At which strain along [11-20] under uniaxial stress does the minimum direct gap of ZrSiC2 (P3m1) reach 1.197 eV, within 0.007 eV? To answer this, calculations with r2SCAN in GPAW are run at several settings. A run is possible at each of -1.2, 0, +1.2 and +2.4 %, and these are the only settings we can use.

We begin at -1.2 %, where the calculation yields 1.087 eV.

The first run already used a setting at one end of the available range, and its value came out too low. Only settings on one side of it are therefore left to try, so the search moves on to 0 %, which gives 1.183 eV.

Moving further in the same direction, to +2.4 %, follows from the last step having come up short. The result there is 1.230 eV.

The linear estimate based on the two most recent runs is about +0.7 %. Since +1.2 % is the nearest setting available, we calculate there and find 1.200 eV.

With this result inside the tolerance, the search stops, having taken four runs in total.

The table below lists all of the runs described above, in the order in which they were made.

```
strain (%)	minimum direct gap (eV)
-1.2	1.087
0	1.183
2.4	1.230
1.2	1.200
```